Target: a minimum direct gap of 0.77 eV for AlInAsP (R3m), give or take 0.02 eV. The setting to find is the biaxial strain in the (0001) plane. Calculations are done with WC in PySCF 2.15.1. Structure relaxation was done separately, with r2SCAN. The available settings are 0, +1, +2 and +3 %. There are no runs at any other setting.

At 0 %, the result is 1.11 eV.

We started at one end of the settings and landed too high. So the search continues on the only side left, with +2 %, giving 0.92 eV.

A straight line through the last two runs reaches the target at about +3.6 %. The nearest available setting is +3 %, which gives 0.77 eV.

That meets the target of 0.77 eV within the tolerance, which ends the search.

The table below repeats each run from the text above, in chronological order.

| strain (%) | minimum direct gap (eV) |
|---|---|
| 0 | 1.11 |
| 2 | 0.92 |
| 3 | 0.77 |